Which biaxial strain in the (001) plane gives the wanted maximum zone-centre phonon frequency without LO shift for HfTeF2 (P4/mmm)

This search looks for the biaxial strain in the (001) plane that gives HfTeF2 (P4/mmm) a maximum zone-centre phonon frequency without LO shift of 359.9 cm⁻¹. The tolerance is 9.0 cm⁻¹. Each run uses PBEsol in GPAW 26.7.0. Settings are fixed in advance. They are -2, -1, 0, +1 and +2 %, and runs are possible at these only.

The search starts at 0 %. The result is 454.9 cm⁻¹. Too high so far. To find the direction, the next run is at +1 %. The result is 409.3 cm⁻¹. A linear estimate from the last two runs points to about +2.1 %. The closest setting that can be used is +2 %. The result there is 364.4 cm⁻¹. This lies within the tolerance. The search took three runs.